## Finding the pressure that sets the density of W4SeS7 (P3m1)

We seek the pressure that brings the density of W4SeS7 (P3m1) to 8.31 g/cm³. The tolerance is 0.02 g/cm³. Calculations use SevenNet-0+D3(BJ) in SevenNet 0.13.0. Calculations are available only at 0, 0.5, 1 and 2 GPa.

At 0 GPa, the result is 8.12 g/cm³.

Because pressure raises the density, a result that is too low points to 0.5 GPa. That setting gives 8.20 g/cm³.

A straight line through the last two points meets the target near 1.19 GPa. We take 1 GPa, the nearest setting, which gives 8.27 g/cm³.

This moves toward the target but falls short. At 2 GPa, further on, the result is 8.38 g/cm³.

Results for 1 GPa and 2 GPa enclose the target of 8.31 g/cm³. These settings are neighbours, and both miss the tolerance. The best result is 8.27 g/cm³, for 1 GPa. Interpolating linearly gives an estimate of about 1.36 GPa.